## A screen of crystals that contain calcium for a given mean nearest-neighbour distance

Here we have 8 crystals that contain calcium. We want one whose mean nearest-neighbour distance is 2.5426 Å, give or take 0.0500 Å. The runs use MS-B86bl in VASP, one candidate at a time. The known values of the mean atomic mass are these:

\begin{tabular}{lrr}
\hline
candidate & structure & mean atomic mass (u) \\
\hline
CaSe & CsCl type & 60 \\
CaTiO3 & R-3 & 27 \\
SrCaTi2O6 & R3 & 32 \\
CaBr2 & fluorite & 67 \\
SrCaO2 & P4/mmm & 40 \\
Ca3SeS2 & P-3m1 & 44 \\
CaSiAs2 & I-42d & 55 \\
Ca2CuO3 & Immm & 32 \\
\hline
\end{tabular}

For crystals that contain calcium, earlier results link mean atomic mass and mean nearest-neighbour distance. Where the mean atomic mass is higher, the mean nearest-neighbour distance is mostly larger too. This helps us pick candidates. We begin with CaTiO3 and obtain 1.9918 Å. This lies below the target. So we move to a higher mean atomic mass. Ca3SeS2 has 44 u and gives 2.9156 Å. Linear estimate puts the mean atomic mass at about 37 u, so SrCaO2 (40 u) is next. It gives 2.5309 Å. It is within the tolerance, so the search ends with this crystal.